Which of 11 crystals of space group P4/mmm has a Debye temperature of 109.40 K, within 8.00 K? To answer this, candidates are calculated one after another using MACE-MPA-0 in MACE 0.3.16. Earlier calculations give the following values of mean nearest-neighbour distance for the candidates.

| candidate | mean nearest-neighbour distance (Å) |
|---|---|
| FePt2Mo | 2.7179 |
| Y2Sc2O | 2.5484 |
| ZrVAl6 | 2.7517 |
| V5Mo3 | 2.6452 |
| Li5ZrAs2N | 2.2732 |
| Ba2ZrRuO6 | 2.2231 |
| Sc2GaCo | 2.7699 |
| Cs2IBr | 3.8881 |
| Y2ZnRh | 3.0145 |
| EuSnSO2 | 2.3270 |
| NiWSi2 | 2.5546 |

The choice is guided by earlier results for crystals of space group P4/mmm, in which a larger mean nearest-neighbour distance usually accompanies a lower Debye temperature.

The first candidate is FePt2Mo, whose Debye temperature comes out at 382.41 K. Since the result is above the target, Cs2IBr is chosen next for its larger mean nearest-neighbour distance of 3.8881 Å. Its result is 104.33 K. With this the search is complete after two runs: this is the crystal required.